At which strain along [001] under uniaxial stress does the volume per atom of Sc3AlN4 (Cmmm) reach 10.83 Å³, within 0.01 Å³? I answer this with CHGNet 0.3.0 calculations in the chgnet package. You can choose among -1, 0, +1 and +2 %, since these are the settings at which runs can be done.

I begin with 0 %, which yields 10.75 Å³. The value so far is too low. Since stretching a crystal usually gives it more volume, I know which side to search on, and I try +1 % next. It gives 10.79 Å³. According to a linear estimate from the last two runs, about +2.0 % should hit the target. The nearest available choice is +2 %. It yields 10.83 Å³. That is close enough to 10.83 Å³, and the search ends.